### Tuning the biaxial strain in the (100) plane to reach a chosen band gap for WMo2TeO12 (P4)

We wanted to find the biaxial strain in the (100) plane at which the band gap of WMo2TeO12 (P4) came to 0.718 eV, within 0.005 eV, and answered this with PBEsol calculations in the unnamed plane-wave code. Runs could be carried out only at -2.25, -1.5, -0.75 and 0 %, so the search was restricted to these settings.

At 0 %, the first calculation gave 0.654 eV. With the first run at the end of the available range and its result too low, every remaining candidate lay on one side. We took −1.5 % next and obtained 0.715 eV. This was within the tolerance of the target, and the search ended after two runs.